We search 11 crystals of the Cu3Au type for one with a Fermi velocity of 1.9 ×10⁵ m/s, within 0.1 ×10⁵ m/s. Each candidate is calculated separately with PBEsol in FLEUR. The structures were relaxed beforehand with PBE. The table lists the known mean atomic mass of every candidate.

```
candidate  mean atomic mass (u)
Co3Mo                     68.19
Ni3Sn                     73.70
Co3Ag                     71.17
TaIr3                    189.40
Ni3Au                     93.26
Mn3Ni                     55.88
Pd3Pt                    128.59
Li3Fe                     19.17
La3Al                    110.93
Co3Ru                     69.47
HfIr3                    188.79
```

Earlier results for crystals of the Cu3Au type show that a higher mean atomic mass mostly goes with a higher Fermi velocity. This guides the choice.

1. The search begins with TaIr3. The result is 5.9 ×10⁵ m/s.
2. The value is above the target. We move to a lower mean atomic mass and try Li3Fe (19.17 u), which gives 1.9 ×10⁵ m/s.

That matches 1.9 ×10⁵ m/s. The search ends after two runs.